My goal was to find, among 12 crystals of space group Cm, one whose band gap comes to 1.367 eV within 0.100 eV. I ran PBE calculations in GPAW for one candidate at a time. The structures themselves come from an earlier relaxation with PBEsol. The table below gives the mean atomic mass of each candidate, known before the search.

```
candidate   mean atomic mass (u)
SiGe2C3                    34.90
Ni8Si7Ge                   46.17
MnZnS2                     46.11
ScAl2InO6                  30.97
Y2AlGaN4                   41.32
Ta3Nb2C5                   78.87
HfNb3O8                    48.77
Ga2InBN4                   40.14
ZrSiN2O                    32.66
Ta3NbO10                   56.84
In3CuSn                   105.34
Al2GaInSb4                 90.69
```

From what we already know about crystals of space group Cm, a smaller band gap usually comes with a higher mean atomic mass. That guided the next pick. First up was MnZnS2, at 1.229 eV. That was too low. I tried Y2AlGaN4 next, with a mean atomic mass of 41.32 u, which is lower, and found 1.354 eV. So this is the crystal I was looking for, and I stopped after two runs.